**SiGe2Sn (P-4m2): the strain along [100] under uniaxial stress for a given volume per atom**

Wanted is the strain along [100] under uniaxial stress at which the volume per atom of SiGe2Sn (P-4m2) comes to 24.4 Å³, give or take 0.1 Å³. The answer comes from calculations with rSCAN in VASP 6.6.1. Runs are possible only at -3, -2, -1 and 0 %.

A first calculation at 0 % yields 24.9 Å³.

So far the value is too high. It is known that stretching a crystal usually gives it more volume. This points to -2 % as the next setting. The result is 24.6 Å³.

The linear estimate from the last two runs is about -3.3 %. The next run uses the nearest available setting, -3 %, and gives 24.4 Å³.

This is within the tolerance of the target. The search ends with three runs in total.